Selecting a crystal from the crystals that contain molybdenum by its electron mean free path at 300 K

Among 13 crystals that contain molybdenum, we searched for one with an electron mean free path at 300 K of 5.1 nm, within 0.6 nm, calculating one candidate at a time with the unnamed code at the r2SCAN level.

Table entries below give the Fermi velocity of each candidate as known from earlier calculations.

| candidate | structure | mean Fermi velocity (×10⁵ m/s) |
|---|---|---|
| Ti2NiMo | P4/mmm | 3.153 |
| TiTaMo2 | P4mm | 4.478 |
| NbVMo2 | F-43m | 6.246 |
| WMo | P4/nmm | 5.561 |
| Ir3Mo | P-6m2 | 4.898 |
| WMoGe | R3m | 3.761 |
| MoP | WC type | 6.392 |
| NbMo3 | P4/mmm | 7.446 |
| VMo | CsCl type | 6.678 |
| TaMoN | R3m | 3.695 |
| TiMo3 | Fm-3m | 5.700 |
| AlNiWMo | F-43m | 3.253 |
| VMo3 | Immm | 6.881 |

Since earlier results for crystals that contain molybdenum show that a higher Fermi velocity mostly goes with a longer electron mean free path at 300 K, the candidates are chosen with this in mind.

The first candidate is NbMo3, with a calculated electron mean free path at 300 K of 18.8 nm.

The value lies above the target, and the next candidate, WMoGe, has a lower Fermi velocity of 3.761 ×10⁵ m/s. It yields 2.6 nm.

On a linear estimate from the two most recent results, the target corresponds to a Fermi velocity near 4.330 ×10⁵ m/s. The closest remaining candidate is TiTaMo2, at 4.478 ×10⁵ m/s. Its result is 4.3 nm.

A linear estimate from the last two results places the target near a Fermi velocity of 4.815 ×10⁵ m/s. The closest remaining candidate is Ir3Mo, with 4.898 ×10⁵ m/s. It gives 5.1 nm.

As this value agrees with 5.1 nm within the tolerance, this is the crystal sought, and the search ends here.